Target: a density of 4.737 g/cm³ for VAlO3 (R-3), within 0.020 g/cm³. I vary the biaxial strain in the (0001) plane and calculate with PBEsol, using Quantum ESPRESSO. Only -4.5, -3, -1.5 and 0 % can be computed, so I stay with those.

At 0 % the result is 4.531 g/cm³. The value so far is too low. Since stretching a crystal usually lowers its density, I moved to -3 %, which gave 4.701 g/cm³. Still short of the target. I move further, to -4.5 %: 4.797 g/cm³. The results for -4.5 % and -3 % lie on either side of 4.737 g/cm³, and these two settings are neighbours. Both are outside the tolerance, so the search stops here. -3 % comes closest, with 4.701 g/cm³. A linear estimate gives -3.6 % for the target.